Using PBEsol in Quantum ESPRESSO, we determine the biaxial strain in the (001) plane at which GeO2 (rutile) attains a phonon-limited electron mobility at 300 K in the strained plane of 331.03 cm²/(V s), to within 3.00 cm²/(V s). The mobility also draws on other calculations: HSE06 bands from VASP, and GGA electron–phonon couplings from Quantum ESPRESSO. We compute this quantity only at 0, +0.5, +1 and +1.5 %.

Starting at 0 %, we obtain a value of 348.61 cm²/(V s). Because the first run sits at an extreme setting and its value exceeds the target, every remaining candidate lies on one side. The next run uses +0.5 % and yields 340.08 cm²/(V s).

The straight line through the two most recent points crosses the target at roughly +1.03 %. Running at +1 %, as close as the settings allow, gives 325.56 cm²/(V s). The results for +0.5 % and +1 % enclose the target of 331.03 cm²/(V s), but the available settings do not allow a closer approach. The nearest result comes from +1 % and equals 325.56 cm²/(V s). Linear interpolation gives an estimate of about +0.81 % for the target.